Selecting a crystal from crystals of three elements by its mean nearest-neighbour distance

A mean nearest-neighbour distance of 2.09 Å, within 0.03 Å, is the target. The 13 candidates are crystals of three elements, and each is calculated individually with SevenNet-l3i5 in SevenNet 0.13.0.

The mean atomic mass of each candidate is already known and listed below.

```json
[
  {"candidate": "Si3Ge4C", "structure": "P3m1", "mean atomic mass (u)": 48.3},
  {"candidate": "Mn2AlB2", "structure": "Cmmm", "mean atomic mass (u)": 31.7},
  {"candidate": "NiPdTe4", "structure": "C2/m", "mean atomic mass (u)": 112.6},
  {"candidate": "Zn2In2O5", "structure": "P6_3/mmc", "mean atomic mass (u)": 48.9},
  {"candidate": "Mg2Zr3O8", "structure": "P6_3mc", "mean atomic mass (u)": 34.6},
  {"candidate": "Pb3TeSe2", "structure": "Immm", "mean atomic mass (u)": 151.2},
  {"candidate": "TiSi2O6", "structure": "C2", "mean atomic mass (u)": 22.2},
  {"candidate": "CaZn2Sb2", "structure": "P-3m1", "mean atomic mass (u)": 82.9},
  {"candidate": "Co3SnC", "structure": "Pm-3m", "mean atomic mass (u)": 61.5},
  {"candidate": "ZrHfSi4", "structure": "F222", "mean atomic mass (u)": 63.7},
  {"candidate": "TaReAs3", "structure": "Cm", "mean atomic mass (u)": 118.4},
  {"candidate": "Al3CoCu2", "structure": "Fmm2", "mean atomic mass (u)": 44.5},
  {"candidate": "CsAuBr3", "structure": "I4/mmm", "mean atomic mass (u)": 113.9}
]
```

Earlier results for crystals of three elements point to a relation between mean atomic mass and mean nearest-neighbour distance. A higher mean atomic mass mostly comes with a larger mean nearest-neighbour distance. The search is guided by this relation.

The search starts with TiSi2O6, which gives 1.65 Å. Being below the target, this calls for a candidate with a higher mean atomic mass. Co3SnC, at 61.5 u, gives 2.08 Å. This value is within the tolerance. The search thus ends after two runs with this crystal.